**Target volume per atom for CsPbCl3 (cubic perovskite): search over biaxial strain in the (001) plane**

This search targets a volume per atom of 36.899 Å³, within 0.060 Å³, for CsPbCl3 (cubic perovskite), varying the biaxial strain in the (001) plane. All runs use r2SCAN in GPAW 26.7.0. Runs can be performed at -1, -0.5, 0, +0.5 and +1 %, and at no other setting.

The first run, at 0 %, gives 36.267 Å³. It is known that stretching a crystal usually gives it more volume. As the value was too low, the search moved to +0.5 %, and the result was 36.577 Å³.

Linear estimation from the last two runs places the target near +1.02 %. The closest available setting, +1 %, gives 36.889 Å³. This is within the tolerance, and the search was stopped after three runs.

For reference, the runs are tabulated below in the order in which they were made.

```
strain (%),volume per atom (Å³)
0,36.267
0.5,36.577
1,36.889
```